For Mg2AlAgSe4 (I-42m), the biaxial strain in the (001) plane that gives a volume per atom of 24.50 Å³ within 0.01 Å³ is determined with LDA, using GPAW 26.7.0. No settings other than 0, +0.8, +1.6 and +2.4 % can be used for runs.

The search is started at 0 %, where 24.30 Å³ is obtained. Because stretching a crystal usually gives it more volume, and the value so far is too low, the search was moved to +0.8 %. A value of 24.39 Å³ was found. A straight-line estimate through the last two points gives about +1.78 %. The nearest available setting is +1.6 %, and it yields 24.48 Å³. As the last step fell short, the search continues in the same direction at +2.4 %, where 24.54 Å³ is found. Neither +1.6 % nor +2.4 % gives a result within the tolerance, although the target of 24.50 Å³ lies between them and no setting exists between the two. The best of them is +1.6 %, at 24.48 Å³. A straight line between their results meets 24.50 Å³ at about +1.87 %.

The runs are summarized in the following table in order of execution.

<table>
<tr><th>strain (%)</th><th>volume per atom (Å³)</th></tr>
<tr><td>0</td><td>24.30</td></tr>
<tr><td>0.8</td><td>24.39</td></tr>
<tr><td>1.6</td><td>24.48</td></tr>
<tr><td>2.4</td><td>24.54</td></tr>
</table>